**Biaxial strain in the (001) plane needed for a chosen volume per atom in LaTiO3 (Pnma)**

The aim here is to find the biaxial strain in the (001) plane at which LaTiO3 (Pnma) has a volume per atom of 12.50 Å³, give or take 0.02 Å³. Each run uses PET-OMat-S in UPET. The available settings are limited to -1.5, -0.75, 0, +0.75 and +1.5 %.

The first run, at +0.75 %, gives 12.69 Å³. 0 % comes next, because the value is too high and stretching a crystal usually gives it more volume. This run gives 12.60 Å³. By a linear estimate from the last two points, the target sits at about -0.83 %. The run at -0.75 %, the closest available, gives 12.50 Å³. This result is within tolerance, and the search is done.